**Selecting a crystal from crystals that contain zinc by its band gap**

The question in this part is which of 9 crystals that contain zinc has a band gap of 1.28 eV, within 0.10 eV, where the band gap is calculated for one candidate at a time with WC in FLEUR. Before these calculations, the structures of the crystals had been relaxed with a different method, r2SCAN. For each candidate, the mean atomic mass is already known, as shown in the table below.

```
candidate              mean atomic mass (u)
MgZn3O4 (P-4m2)                       35.56
Zn3HgS4 (Pm)                          65.62
LiZnAuSn (F-43m)                      97.00
MgZn3O4 (P3m1)                        35.56
Mg4ZnO5 (I4/mmm)                      24.26
Zn3SeS2 (P3m1)                        56.54
Zn2SeS (R3m)                          60.45
ZnNiSb (half-Heusler)                 81.94
Mg3ZnO4 (P-43m)                       25.29
```

For crystals that contain zinc, earlier results indicate that a higher mean atomic mass usually goes together with a smaller band gap. This helped in deciding which candidate to try.

The search begins with Mg3ZnO4, for which the calculation gives 2.70 eV. As this is too high, a crystal with a higher mean atomic mass was needed, so Zn2SeS (mean atomic mass of 60.45 u) came next and gave 1.33 eV. As this falls within the allowed deviation from 1.28 eV, this crystal is the one that was sought, and the search stopped here.